Calculations with LDA in the unnamed code are used to find the pressure at which the minimum direct gap of MgCdS2 (P3m1) comes to 1.95 eV, within 0.01 eV. Runs are possible at 0, 2, 4 and 8 GPa and at no other settings.

A first run was made at 0 GPa, giving 1.87 eV. The first run was made at an end of the available range, and the value obtained was too low. Only settings on one side therefore remain, and 4 GPa is used next. A value of 2.03 eV is obtained. A straight line through the last two runs reaches the target at about 2.0 GPa. The nearest available setting, 2 GPa, was run next and gave 1.96 eV. The value is accepted, since it falls within the tolerance of the target. The search ends after three runs.